The question was at which strain along [001] under uniaxial stress the transverse strain of Al3Co2Ag2 (Cm) reached −0.297 %, within 0.070 %. We answered it with PET-OMat-S calculations in UPET 0.3.1. We could run the calculations at -2, -1, +1 and +2 % and at no other settings.

At −2 %, the first run gave 0.632 %.
So far the result was too high. It is known that a crystal that is stretched in one direction usually shrinks across it. That pointed to −1 % as the next setting. The run gave 0.309 %.
From the last two runs, a straight line gave about +0.9 %. We took +1 %, the closest available. It gave −0.342 %.
That fell within the tolerance. No further run was needed.